The question is which of 15 crystals of space group R3m has an elastic constant C12 of 177.10 GPa, within 5.00 GPa. I calculate the elastic constant C12 with PET-OMAD-S in UPET, one candidate at a time.

Earlier calculations give the mean nearest-neighbour distance for each candidate, as follows.

| candidate | mean nearest-neighbour distance (Å) |
|---|---|
| HfTaC2 | 2.0747 |
| MgGeN2 | 1.8772 |
| AlIn4As3N2 | 2.3302 |
| B5As2PN2 | 1.7547 |
| CdSnAsN | 2.3207 |
| Si5Ge2Sn3 | 2.4616 |
| Ca4In4Sb3As | 2.9251 |
| Cd2Pb3Te2S3 | 2.9034 |
| Si3Sn2C5 | 1.9508 |
| MgCd3Te2S2 | 2.5954 |
| Zn3Be2TeS4 | 2.2535 |
| AlInSbN | 2.1542 |
| Cd8TeSe4S3 | 2.5785 |
| Pb4Te2SeS | 2.9176 |
| TaSiC2 | 1.9582 |

Earlier results for crystals of space group R3m show that those with a larger mean nearest-neighbour distance mostly have a lower elastic constant C12. This relation guides the choice among the candidates. First run: Pb4Te2SeS, giving 40.31 GPa. That is too low, so the next candidate should have a smaller mean nearest-neighbour distance. I chose MgGeN2, whose mean nearest-neighbour distance is 1.8772 Å. It gives 97.94 GPa. The value lies below the target, which points to a smaller mean nearest-neighbour distance. The next candidate is B5As2PN2, with 1.7547 Å, and it yields 177.60 GPa. That matches the target of 177.10 GPa, and the search ends after three runs.